Finding the biaxial strain in its plane at which Ge5Sn3Se4S4 (single layer) reaches a given effective hole mass

In this exercise we look for the biaxial strain in its plane at which Ge5Sn3Se4S4 (single layer) has an effective hole mass of 0.231 mₑ, within 0.007 mₑ. The calculations are done with PBEsol in VASP. The setting cannot be varied freely here, because results can be obtained at 0, +1, +2 and +3 % and at no other values.

We begin at +3 % and obtain 0.327 mₑ. With the first setting taken from one end of the range, the value it gives is too high, and so the search can only continue in one direction. Moving on to +1 %, we obtain 0.226 mₑ. That is close enough to 0.231 mₑ to meet the tolerance, and the search is therefore finished.